# Screening crystals that contain aluminium for a specified formation energy

Among 13 crystals that contain aluminium, one is sought whose formation energy lies within 0.060 eV/atom of −0.725 eV/atom. Each candidate is calculated in turn with RPA@r2SCAN in VASP 6.6.1. No relaxation was performed at this stage. The structures had already been relaxed with r2SCAN. The candidates with their known mean atomic mass are as follows.

| candidate | structure | mean atomic mass (u) |
|---|---|---|
| AlGaIn2N4 | P3m1 | 47.80 |
| AlNi2 | I4/mmm | 48.12 |
| Cr2Al | I4/mmm | 43.66 |
| NbAlCu2 | P4/mmm | 61.75 |
| AlCu | CsCl type | 45.26 |
| AlInBAs3 | Cm | 62.90 |
| Al3Pd2 | P-3m1 | 58.76 |
| AlP | wurtzite | 28.98 |
| AlCdSbS | R3m | 73.30 |
| ScAl2N3 | Immm | 23.49 |
| Al3As2P | I-4m2 | 43.63 |
| Al4SeC2S | I-4 | 30.37 |
| Al3GaO6 | R3 | 24.67 |

For crystals that contain aluminium, previous results show that the formation energy is mostly higher where the mean atomic mass is higher. The next candidate is chosen with this in mind.

The first candidate is AlInBAs3, and its formation energy comes out at −0.217 eV/atom. The result exceeds the target. The next candidate therefore has a lower mean atomic mass: AlNi2 (48.12 u), which gives −0.396 eV/atom. Too high. Moving to a lower mean atomic mass, the search takes Cr2Al, whose mean atomic mass is 43.66 u, and obtains −0.128 eV/atom. Cr2Al does not follow the working rule: its result lies further from the target. The mean atomic mass cannot be the whole story, so the search proceeds. Since the value lies above the target, Al4SeC2S is chosen for its lower mean atomic mass of 30.37 u. Its result is −0.753 eV/atom. This crystal is therefore the one sought, and no further candidates are examined.